# Finding a target volume per atom among crystals of space group P-4m2

Using LDA in Quantum ESPRESSO 7.5, I calculate the volume per atom of 8 crystals of space group P-4m2 one by one until one comes to 18.960 Å³, within 0.600 Å³. I list the known mean atomic mass for each candidate here.

| candidate | mean atomic mass (u) |
|---|---|
| RbGaCuAs2 | 73.7 |
| Al2AsP | 40.0 |
| CdPbS2 | 95.9 |
| Co3Ni3Pt2 | 92.9 |
| TaInO4 | 60.0 |
| ZrNbO4 | 41.4 |
| InB3P4 | 33.9 |
| Mg2AgAuSb2 | 99.5 |

Among crystals of space group P-4m2, earlier results show that a higher mean atomic mass mostly comes with a larger volume per atom. So I use the mean atomic mass to decide which candidate to try.

For RbGaCuAs2, the first candidate, I get a volume per atom of 24.932 Å³. This is too high, so I take a crystal with a lower mean atomic mass next: ZrNbO4, whose mean atomic mass is 41.4 u. It gives 10.395 Å³. I draw a straight line through the last two points and read off a mean atomic mass of about 60.4 u. Among those left, TaInO4 (60.0 u) is nearest, and I get 10.799 Å³. After three runs, I have not found the crystal I am looking for. The results so far and the rule that guided the search put its mean atomic mass between 60.0 u and 73.7 u, but none of the candidates I have not yet tried falls in that range. The closest result was for RbGaCuAs2, at 24.932 Å³.